### Search for the share of Cr replaced by Co that gives CrSBr (single layer) a target net spin moment per atom

At which share of Cr replaced by Co does the net spin moment per atom of CrSBr (single layer) come to 0.74 μB, within 0.04 μB? Calculations with PBE, run in SIESTA 5.4.2, are used to answer this. Only the settings 0, 25, 50 and 75 % can be used for runs.

First, 50 % is tried, giving 0.50 μB.

The result falls short of the target. To learn the direction, a second run is made at 25 %. It gives 0.75 μB.

With this, the target of 0.74 μB is matched within the tolerance. The search ends here.

By interpolation, the exact target of 0.74 μB corresponds to about 26.0 %.